A search over crystals of space group F-43m for a set degree of spin polarisation near the Fermi level

Exercise: which of 15 crystals of space group F-43m has a degree of spin polarisation near the Fermi level of 80 %, within 4 %? The degree of spin polarisation near the Fermi level is calculated with r2SCAN in VASP 6.6.1, one candidate at a time. Structure relaxation was done earlier, with PBEsol.

For every candidate we already know the mean atomic mass. The table gives it.

| candidate | mean atomic mass (u) |
|---|---|
| SrTiCuH6 | 22.8 |
| MnFeCoGe | 60.6 |
| TaCoNiRu | 99.9 |
| KLaRuSnO6 | 49.4 |
| GdScFe4 | 70.9 |
| MnGaNiPt | 94.6 |
| AlCoNiRu | 61.4 |
| HfCoNiRu | 99.3 |
| MnCoRuSi | 60.8 |
| VAlFeCo | 48.2 |
| GdScIr4 | 161.8 |
| YNbFe4 | 67.5 |
| ErNi4Au | 99.8 |
| MnFeCoSn | 72.1 |
| RbKRhF6 | 37.9 |

What do earlier results tell us? For crystals of space group F-43m, the degree of spin polarisation near the Fermi level is mostly lower when the mean atomic mass is higher. We pick candidates with this in mind. The first candidate is KLaRuSnO6. Its degree of spin polarisation near the Fermi level comes out as 100 %. The value is above the target. The next candidate should have a higher mean atomic mass. We take GdScFe4, whose mean atomic mass is 70.9 u. The result is 67 %. By a linear estimate, the target needs a mean atomic mass of about 62.4 u. The nearest crystal left is AlCoNiRu, with 61.4 u. Its value is 39 %. The value for AlCoNiRu went away from the target. The mean atomic mass is clearly not the only factor. The search continues. We are too low. A crystal with a lower mean atomic mass should help. MnFeCoGe has 60.6 u and gives 83 %. This crystal meets the target of 80 %. We stop after four runs.